## Which thickness of a hydrogen-capped film with (10-10) faces gives SiC (wurtzite) the minimum direct gap we want?

For SiC (wurtzite), which thickness of a hydrogen-capped film with (10-10) faces gives a minimum direct gap of 3.2 eV, within 0.1 eV? I find out by running PBE calculations in ABINIT. For this exercise, runs are possible at 5.4, 8, 10.7 and 13.4 Å only.

I start at 10.7 Å and get 3.0 eV. Since the result is too low and one run shows no direction, I add a run at 5.4 Å. It gives 3.5 eV. 5.4 Å and 10.7 Å enclose the target, so 8 Å comes next. It gives 3.2 eV. The result lies within the tolerance, so I am done after three runs.